For ZrRu (CsCl type), the aim is a Fermi velocity of 7.04 ×10⁵ m/s, within 0.02 ×10⁵ m/s, and the quantity to be varied is the pressure. The calculations were carried out at the PBE level in CP2K. Calculations are, however, available only at 0, 2, 4, 6 and 8 GPa, so the answer must be drawn from these settings alone.

The calculation at 0 GPa returns 6.62 ×10⁵ m/s.

At the extreme setting tried first, the value came out too low. This leaves only the settings on one side of it, and of these 4 GPa is the next to be tried, yielding 6.83 ×10⁵ m/s.

Drawing a straight line through the two most recent results, one expects the target at roughly 8.0 GPa. At 8 GPa, the nearest available setting, the value is 7.04 ×10⁵ m/s.

The result lies within the tolerance, so no further runs are needed.

A complete record of the runs, in the order made, is given in the table below.

| pressure (GPa) | mean Fermi velocity (×10⁵ m/s) |
|---|---|
| 0 | 6.62 |
| 4 | 6.83 |
| 8 | 7.04 |